Screening crystals of space group Cmmm that contain nitrogen by volume per atom

Using PBE in the unnamed plane-wave code, we calculate the volume per atom of candidates from a set of 16 crystals of space group Cmmm that contain nitrogen, one at a time, until one lies within 0.50 Å³ of 20.92 Å³. We already know the mean atomic mass of all candidates. Here it is:

```
candidate,mean atomic mass (u)
Zn2Si2N,40.19
ZnSn2N2,66.16
Al5GaN6,24.06
PN,22.49
Li3Si2N,15.17
BiN,111.49
GeSn2N2,67.61
Al3BN2,19.96
ZrNb2N3,53.18
AlGaC4N4,20.08
Ta2AlN2,83.38
ScAl2N3,23.49
AlIn2N3,49.77
Ca5SiN2,32.06
CaSi2N2,24.85
Mg3Sn2N2,48.34
```

The choice is guided by what earlier results show for crystals of space group Cmmm that contain nitrogen: where the mean atomic mass is higher, the volume per atom is mostly larger as well.

First we calculate Mg3Sn2N2 and get 24.73 Å³. Too high. We pick Ca5SiN2, whose mean atomic mass is lower at 32.06 u, and obtain 21.80 Å³. Fitting a straight line to the last two results gives a mean atomic mass of about 27.17 u. The best match left is CaSi2N2 (24.85 u), which comes out at 21.19 Å³. With this result, the crystal we were after has been found.